**Poisson's ratio of LaSe (rock salt) against share of Se replaced by P, aiming for a target value**

We want the share of Se replaced by P that brings the Poisson's ratio of LaSe (rock salt) to 0.2575, give or take 0.0020. Calculations with PBEsol, run in Quantum ESPRESSO 7.5, are used to find it. Worth bearing in mind that runs are limited to 0, 25, 50, 75 and 100 %.

First run at 50 %: 0.2650.

As the value is too high and a single run gives no direction, the next run is at 25 %. It comes out at 0.2793.

The change was in the wrong direction, so 100 %, on the opposite side, is tried next. It gives 0.2526.

The last two runs, joined by a straight line, point to roughly 86 %. Running at 75 %, the nearest available, gives 0.2578.

That is within the tolerance of the target, so the search stops here after four runs.

All runs so far, in the order they were made:

| share replaced (%) | Poisson's ratio |
|---|---|
| 50 | 0.2650 |
| 25 | 0.2793 |
| 100 | 0.2526 |
| 75 | 0.2578 |